The question is which of 10 crystals of four elements reaches a minimum optical phonon frequency of 52 cm⁻¹ within 4 cm⁻¹. Calculations with r2SCAN in the unnamed code address one candidate at a time. Previously calculated bulk moduli of the candidates are as follows.

| candidate | bulk modulus (GPa) |
|---|---|
| MnGaNiRh (Pmmm) | 177.22 |
| Zr2TaNbN4 (P-6m2) | 297.30 |
| WMoSi2Ge2 (P4mm) | 203.02 |
| AlGa3In2Sb6 (P3m1) | 48.82 |
| HfVMoC2 (R3m) | 235.58 |
| AlGaIn4N6 (P3m1) | 155.28 |
| Mg2ZnCdO4 (P4/mmm) | 164.97 |
| TiPtRuSi2 (I-4m2) | 199.02 |
| TaVMoC2 (R3m) | 279.99 |
| CdHgTeSe (P3m1) | 44.23 |

Among crystals of four elements, a higher bulk modulus mostly goes with a higher minimum optical phonon frequency, according to earlier results. The search uses this. The first candidate is CdHgTeSe, with a minimum optical phonon frequency of 21 cm⁻¹. The value is too low. AlGaIn4N6, with a higher bulk modulus of 155.28 GPa, comes next and gives 52 cm⁻¹. This is the crystal that was sought. The search ends.